### Screening crystals that contain silicon for a chosen minimum direct gap

To find the crystal among 9 crystals that contain silicon whose minimum direct gap is 1.0 eV, within 0.2 eV, the candidates were calculated one by one with VASP at the BLYP level. These calculations start from crystal structures which had been relaxed with PBEsol beforehand. The table below lists the known mean atomic mass of all the candidates.

```
candidate	structure	mean atomic mass (u)
Cs2SiF6	Fm-3m	45.3
Si6Ge7Sn	C2	56.8
Si3CO8	P3m1	18.7
Si7Ge	Cm	33.7
SiC	P6_3mc	20.0
Si3SnO8	P3m1	27.6
Si3Ge3SnC	Cm	54.1
Si3Ge5	Cm	55.9
Si3GeO8	P3m1	23.7
```

Since earlier results for crystals that contain silicon show that a higher mean atomic mass generally comes with a smaller minimum direct gap, this was used as a guide in the search. Starting with SiC, the minimum direct gap comes out as 3.7 eV. Because the last result is too high, Cs2SiF6 was taken next, as its mean atomic mass of 45.3 u is higher, and the calculation gives 7.4 eV. Against the rule of thumb, Cs2SiF6 moved the result further from the target, which shows that the mean atomic mass alone does not decide the outcome, and the search goes on. Since the result is too high, I chose a crystal with a higher mean atomic mass next, namely Si6Ge7Sn (56.8 u), and it gives 1.1 eV. This meets the target of 1.0 eV within the tolerance, so the search ends with this crystal after three runs.